This report tracks a search: we vary the strain along [001] under uniaxial stress for GaP (zinc blende) until its mean nearest-neighbour distance reaches 2.376 Å within 0.001 Å, calculating with r2SCAN in VASP. At present the workflow accepts just the settings 0, +1.5, +3 and +4.5 %.

The first result is 2.359 Å, at 0 %. The current value is too low, and stretching a crystal usually moves its atoms apart. The next run therefore uses +1.5 % and returns 2.364 Å. The last two runs define a straight line that meets the target at roughly +5.1 %. We take +4.5 %, the nearest available setting, and obtain 2.376 Å. This is within the tolerance, so the search ends.

We list the runs from this report in the table below, keeping the order in which they were made.

```
strain (%)	mean nearest-neighbour distance (Å)
0	2.359
1.5	2.364
4.5	2.376
```